The question is which of 13 crystals that contain titanium has a formation energy of -3.220 eV/atom, within 0.100 eV/atom. I calculated the formation energy for one candidate at a time, with MACE-MPA-0 in MACE 0.3.16. From earlier calculations we have the volume per atom for each candidate:

```
candidate	structure	volume per atom (Å³)
TiNb3Ru8	P-4m2	15.502
Y3Ti2AlO9	P-3m1	11.320
Ti3NiSi4	Pm	14.004
ScTiPt2	Amm2	17.246
TiGaFeCo	F-43m	12.306
HfTiO4	P-4m2	10.711
K2TiSb2S6	P-3	26.703
Ti2CuRh	P4/mmm	14.695
ZrHfTi2S8	Amm2	19.225
CaTi2ZnO6	P4/mmm	11.547
Ba3TiSn2O9	P4/mmm	14.111
LaSc2TiO6	I-42m	12.276
TiNiSiGe	Pmn2_1	13.701
```

Among crystals that contain titanium, a larger volume per atom mostly goes with a higher formation energy. That is what earlier results show. It guided my choice here.

I started with ZrHfTi2S8, which gives -1.118 eV/atom.

Too high, so I picked LaSc2TiO6, whose volume per atom is smaller at 12.276 Å³. Its result is -3.244 eV/atom.

That matches the target of -3.220 eV/atom. The search ends with this crystal, after two runs.